# Setting the in-plane stress of Ba3ZrTi2O9 (P4mm) by varying the biaxial strain in the (001) plane

Calculations with SevenNet-l3i5 in SevenNet 0.13.0 are used to find the biaxial strain in the (001) plane at which the in-plane stress of Ba3ZrTi2O9 (P4mm) equals 2.4 GPa within 0.5 GPa. Only the settings -2, -1, +1 and +2 % are available for calculation, and no values in between can be run.

A first run at +2 % yields 4.9 GPa. It is known that more stretching needs more tensile stress. Because the current value is too high, the next run used +1 % and obtained 2.4 GPa. That result is within the tolerance, and the search stops after two runs.